We search 9 crystals that contain manganese for one with a Debye temperature of 238.9 K, within 9.0 K. Each candidate is calculated separately with CHGNet 0.3.0 in the chgnet package.

Earlier calculations provide the following values of volume per atom for the candidates.

\begin{tabular}{lrr}
\hline
candidate & structure & volume per atom (Å³) \\
\hline
Sr2MnPbO6 & P-3m1 & 15.3 \\
MnNF & Pmn2\_1 & 10.5 \\
Mn3SO6 & R-3 & 11.0 \\
MnIn2FeO6 & P-6m2 & 12.3 \\
CsMnF3 & cubic perovskite & 16.8 \\
MnNiSb & half-Heusler & 17.3 \\
MnPt3 & Cu3Au type & 15.2 \\
MnNi2O3 & P-3m1 & 10.1 \\
Li4Mn3FeAs4O16 & Pm & 12.0 \\
\hline
\end{tabular}

In crystals that contain manganese, a lower Debye temperature mostly goes with a larger volume per atom, according to earlier results. This guides the search.

The first candidate is CsMnF3. Its Debye temperature comes out as 277.7 K.

Above target. MnNiSb has a larger volume per atom, 17.3 Å³, and gives 236.4 K.

This crystal is the one we were looking for.